The question is at which biaxial strain in the (0001) plane the volume per atom of TiZn2 (P6_3/mmc) reaches 14.7 Å³, within 0.1 Å³. I answered it with PBEsol calculations in GPAW 26.7.0. The available settings for runs are -3, -1.5, 0, +1.5 and +3 %, and no others.

The first setting is 0 %. The result is 14.4 Å³.

The value so far is too low. Since stretching a crystal usually gives it more volume, the next run was +3 %, which gave 14.9 Å³.

Drawing a straight line through the last two results puts the target near +1.8 %. I ran the nearest setting, +1.5 %, and got 14.7 Å³.

The result is within the tolerance. The search is finished after three runs.

The table lists every run from the steps above, in order.

| strain (%) | volume per atom (Å³) |
|---|---|
| 0 | 14.4 |
| 3 | 14.9 |
| 1.5 | 14.7 |